### Which biaxial strain in the (0001) plane gives Pb4Te3Se (R-3m) the strain normal to the plane we want?

The task is to find the biaxial strain in the (0001) plane at which Pb4Te3Se (R-3m) has a strain normal to the plane of 1.16 %, within 0.30 %. I use LDA in VASP 6.6.1 for the calculations. Runs are available at -2.4, -1.2, +1.2 and +2.4 % and at no other setting.

I start at +1.2 % and get −1.34 %. With the value too low, I look at what we know: a crystal that is stretched in a plane usually gets thinner across it. This points me to −1.2 %, and that run gives 1.33 %. The result lies within the tolerance, so I am done after two runs. Exactly 1.16 % would lie at about −1.05 %, interpolating between the runs.